Here we want to know what share of Ge replaced by Si brings the lattice parameter a of PdPtGe2 (Pmc2_1) to 3.55 Å, within a tolerance of 0.01 Å. Each step is a calculation with PBEsol using GPAW. You cannot pick any value you like here. Runs are possible at 0, 25, 50, 75 and 100 %, and at no other settings.

As a first run, we take 50 %. This gives 3.60 Å.
Too high so far. One run is not enough to tell the direction, so the next calculation is at 25 %, giving 3.61 Å.
That moved away from the target. We therefore switch to the other side and try 75 %, which gives 3.57 Å.
From the last two runs, a linear estimate puts the target at roughly 100 %. We take 100 %, the nearest available setting, and obtain 3.55 Å.
Since this lies within the tolerance, no further runs are needed.